Search over biaxial strain in the (001) plane for a chosen strain normal to the plane of Sc3PbC (Pm-3m)

The question is at which biaxial strain in the (001) plane the strain normal to the plane of Sc3PbC (Pm-3m) reaches 0.315 %, within 0.060 %. This is answered by calculations with PBE in Quantum ESPRESSO. Calculations can be carried out at -1.5, -0.75, +0.75 and +1.5 % only.

A first calculation was made at +0.75 %, giving −0.293 %. The value so far is too low. Since a crystal that is stretched in a plane usually gets thinner across it, the next run uses −1.5 %, which gives 0.608 %. A straight line through the last two runs reaches the target at about −0.77 %. The nearest available setting is −0.75 %, which gives 0.296 %. That lies within the tolerance, and no further runs were needed.